Which biaxial strain in the (0001) plane puts the volume per atom of Si4GeSn2C5 (P3m1) at 14.044 Å³, allowing 0.050 Å³ either way? Runs with rev-vdW-DF2 in VASP 6.6.1 provide the answer. Runs were possible at a fixed set of values, namely -1, 0, +1 and +2 %.

The first run, at 0 %, gives 13.947 Å³.

So far the value is too low. Physics tells us that stretching a crystal usually gives it more volume. That points the search toward +2 %. The run there gives 14.460 Å³.

The target is caught between 0 % and +2 %. So we run at +1 %, inside that range. It yields 14.205 Å³.

The search ends without a match. Settings 0 % and +1 % are neighbours, and the target of 14.044 Å³ lies between their results. Neither result is within the tolerance, though. The closer of the two is 0 %, at 13.947 Å³. A straight line between them would reach the target at about +0.4 %.